### Density of C (P6_3/mmc) as a function of biaxial strain in the (0001) plane

We sought the biaxial strain in the (0001) plane at which the density of C (P6_3/mmc) reaches 2.352 g/cm³ within 0.004 g/cm³, using GFN1-xTB calculations in tblite 0.8.0. Calculations are available only at the following settings: -1, -0.5, 0, +0.5 and +1 %.

The first run, at −1 %, gives 2.373 g/cm³. It is known that stretching a crystal usually lowers its density. As the value so far was too high, the search moved to 0 %, where the result was 2.332 g/cm³. A straight line through the last two runs reaches the target at about −0.49 %. The nearest available setting, −0.5 %, gives 2.352 g/cm³. The tolerance is thus satisfied, and the search terminates after three runs.